### Matching a target shear modulus within a set of crystals of three elements

Among 8 crystals of three elements, one with a shear modulus of 91.21 GPa ± 4.00 GPa is sought. Each candidate is calculated in turn, using revTPSS in VASP 6.6.1.

Previously calculated volumes per atom of the candidates are as follows.

```
candidate,volume per atom (Å³)
CaTiO3,11.66
HfPbO3,14.06
SrTiO3,12.14
CsPbBr3,42.23
PbZrO3,14.47
PbTiO3,12.32
BaTiO3,12.95
CsCaBr3,37.68
```

Guide for the choice: in earlier results on crystals of three elements, those with a larger volume per atom mostly had a lower shear modulus.

1. Candidate 1, CsCaBr3: shear modulus 11.52 GPa.
2. That is too low. Next comes a crystal with a smaller volume per atom: PbZrO3, at 14.47 Å³. It gives 82.40 GPa.
3. The value is too low. SrTiO3, with a smaller volume per atom of 12.14 Å³, comes next and gives 117.19 GPa.
4. A straight line through the last two results puts the target at a volume per atom of about 13.88 Å³. Nearest among those left: HfPbO3 (14.06 Å³), giving 92.19 GPa.

This crystal satisfies the search for 91.21 GPa. Total: four runs.